This search goes through 13 crystals of space group C2 that contain selenium to find one with a Young's modulus of 37 GPa, within 1 GPa. Candidates are calculated one by one with SevenNet-0, using SevenNet.

The table below lists the mean nearest-neighbour distance for each candidate. These values come from earlier calculations.

| candidate | mean nearest-neighbour distance (Å) |
|---|---|
| Li2Ga2Se3S | 2.4040 |
| Li2Ga2SeS3 | 2.3579 |
| Zn3Cd6HgTe8Se2 | 2.7269 |
| In2Ag2SeS3 | 2.5424 |
| Li2Ga2TeSe3 | 2.5025 |
| In2Ag2Se3S | 2.5821 |
| Ga2CuAgTe2Se2 | 2.5351 |
| Al2GaAg3Se6 | 2.5009 |
| MgGa2Te2Se2 | 2.5402 |
| TiHg4GeSe8 | 2.5041 |
| Al2CdTe2Se2 | 2.5308 |
| ZnCd6Hg3Te8Se2 | 2.7816 |
| AlGa2Ag3Se6 | 2.5083 |

Among crystals of space group C2 that contain selenium, a larger mean nearest-neighbour distance mostly goes with a lower Young's modulus, as earlier results show. We use this to choose among the candidates.

We start with Ga2CuAgTe2Se2, which gives 33 GPa. Too low. Following the rule of thumb, we pick Al2GaAg3Se6, with a smaller mean nearest-neighbour distance of 2.5009 Å. The result is 39 GPa. From the last two results, a straight line points to a mean nearest-neighbour distance near 2.5123 Å. AlGa2Ag3Se6 is nearest among those left, with 2.5083 Å, and gives 37 GPa. This result is within the tolerance, so this is the crystal being sought.